Screening crystals that contain tungsten by density

Which of 10 crystals that contain tungsten had a density of 8.7 g/cm³, within 0.3 g/cm³? We calculated one candidate after another with MACE-MPA-0 in MACE. The mean atomic mass was already known for each candidate and is listed below.

| candidate | mean atomic mass (u) |
|---|---|
| NbWB2 (Amm2) | 74.6 |
| Hf3WO8 (Pmmm) | 70.6 |
| TiW2 (Fmmm) | 138.5 |
| WSn2 (P6_422) | 140.4 |
| V2WO8 (Cmm2) | 37.6 |
| VWSi2Ge2 (P4mm) | 72.7 |
| Al2WB2 (Imm2) | 51.9 |
| Nb3W2Si3 (P6_3/mcm) | 91.3 |
| Ti2CoWSi4 (Pm) | 56.4 |
| AuW3 (Fm-3m) | 187.1 |

For crystals that contain tungsten, a higher mean atomic mass had mostly come with a higher density in earlier results, so the search followed that trend.

The density of NbWB2, the first candidate, was 11.3 g/cm³.

The value exceeded the target, so we moved to a lower mean atomic mass and took V2WO8 (37.6 u), which gave 4.7 g/cm³.

From a straight line through the two latest results, the target lay near a mean atomic mass of 60.0 u. We took Ti2CoWSi4, at 56.4 u, and obtained 6.8 g/cm³.

The linear estimate pointed to a mean atomic mass of about 73.4 u. Among the remaining candidates, VWSi2Ge2 was nearest with 72.7 u, and it gave 8.6 g/cm³.

With this result the crystal was identified, and the search was complete.